## Locating a chosen band gap among crystals that contain selenium

We ask which of 9 crystals that contain selenium has a band gap of 1.040 eV, within 0.080 eV. We compute the band gap for one candidate at a time with r2SCAN+D3(BJ) in VASP. Before computing these properties, we relaxed each structure with PBE+D3(BJ). Each candidate is listed with its known mean atomic mass.

```
candidate          mean atomic mass (u)
Al2AsPSe4S4 (P-4)                 50.33
InAuSeS (P3m1)                   105.71
GeSn3Se8 (P-3m1)                  88.38
Sn3Se2S4 (C2/m)                   71.37
SnSeS (P1)                        76.58
CdPbSeS (P-6m2)                  107.66
ZnSe (wurtzite)                   72.18
Sn3Se5S (R3)                      87.01
AlPSe2S2 (P-4)                    46.67
```

In earlier results for crystals that contain selenium, a higher mean atomic mass usually accompanies a smaller band gap. Candidates are chosen with this in mind.

The search begins with Al2AsPSe4S4. Its band gap is 1.542 eV. Since the value is above the target, we try Sn3Se2S4, with a higher mean atomic mass of 71.37 u. This gives 1.098 eV. This lies within the tolerance, so this crystal is the one looked for.